The aim is to find the strain along [0001] under uniaxial stress that gives CdSe (wurtzite) a transverse strain of 0.824 %, within 0.100 %. This is worked out with a series of calculations using optB88-vdW in SIESTA 5.4.2. Only -3, -1.5, +1.5 and +3 % are available as settings for the runs.

At +1.5 %, the first calculation comes out at -0.465 %. Physics gives a clear hint here, since a crystal that is stretched in one direction usually shrinks across it. As the value so far is too low, the next step is -1.5 %, which yields 0.489 %.

Drawing a straight line through the last two results puts the target near -2.6 %. We take -3 %, the closest setting on offer, and get 1.017 %. The search ends without a match. Settings -3 % and -1.5 % sit next to each other and bracket the target of 0.824 %, but both results miss it by more than the tolerance. Of the two, -3 % comes closer, with 1.017 %. Drawing a straight line between them puts the target at roughly -2.5 %.

The table below lists every run described above, in the order in which they were made.

\begin{tabular}{lr}
\hline
strain (\%) & transverse strain (\%) \\
\hline
1.5 & -0.465 \\
-1.5 & 0.489 \\
-3 & 1.017 \\
\hline
\end{tabular}